Which biaxial strain in the (001) plane gives the wanted volume per atom for Zn2CdS3 (I-4m2)

The volume per atom of Zn2CdS3 (I-4m2) should come to 21.484 Å³, within 0.020 Å³. I searched for the biaxial strain in the (001) plane that does this, using r2SCAN in VASP 6.6.1. Keep in mind that the settings are limited to 0, +0.75, +1.5 and +2.25 %.

At 0 %, the result was 21.366 Å³. The value is too low. From physics, stretching a crystal usually gives it more volume. So the next run uses +1.5 %. The result is 21.591 Å³. A straight line through the two latest results hits the target near +0.79 %. The nearest setting is +0.75 %, and there the result was 21.484 Å³. This lies within the tolerance of the target. The search took three runs.